### Biaxial strain in the (001) plane as a means to set the density of W3MoTeSe7 (Pm)

Using MACE 0.3.16 with MACE-MPA-0+D3(BJ), we search for the biaxial strain in the (001) plane that brings the density of W3MoTeSe7 (Pm) to 9.03 g/cm³ within 0.03 g/cm³. Calculations are available only at -3, -1.5, 0, +1.5 and +3 %.

Starting at 0 % gives 8.69 g/cm³. The value is too low. Since stretching a crystal usually lowers its density, the next setting is -1.5 %, which gives 8.86 g/cm³. Linear estimation puts the target at about -3.0 %. The nearest setting available is -3 %, giving 9.01 g/cm³. This is within tolerance, and the search ends.